## A search among crystals that contain indium for a given band gap

Which of 11 crystals that contain indium has a band gap of 0.349 eV, within 0.060 eV? To find out, we calculate the band gap for one candidate after another with PBEsol in the unnamed code. Earlier calculations already give the formation energy of each candidate, as listed in the table below.

```
candidate            formation energy (eV/atom)
AlGa2InSb4 (R3m)                         -0.092
InAg4 (P-6m2)                             0.034
In2Ag9Sn (P2/m)                          -0.049
Y3AlGa2In2N8 (Cm)                        -0.734
Ti12In2SiSn (P-6m2)                      -0.292
NaLiIn2Se4 (C222_1)                      -0.766
Al2GaIn2B3P8 (Pm)                        -0.137
Y3Sc2InAs6 (P3m1)                        -1.213
Sc4In2O9 (Cm)                            -2.884
ScInS2 (P6_3/mmc)                        -1.361
ScInN2 (C2/m)                            -0.899
```

Earlier results for crystals that contain indium show that those with a higher formation energy mostly have a smaller band gap, and this guides which candidate to try next. The first candidate is ScInN2, and its band gap comes out as 1.438 eV. That is too high, so a crystal with a higher formation energy is next: InAg4, whose formation energy is 0.034 eV/atom. It gives 0.000 eV. From a straight line through the previous two points, the target should correspond to a formation energy near -0.192 eV/atom. Al2GaIn2B3P8, with -0.137 eV/atom, is the closest candidate left and comes out at 0.311 eV. That matches the target of 0.349 eV closely enough, and this crystal is the one the search was after.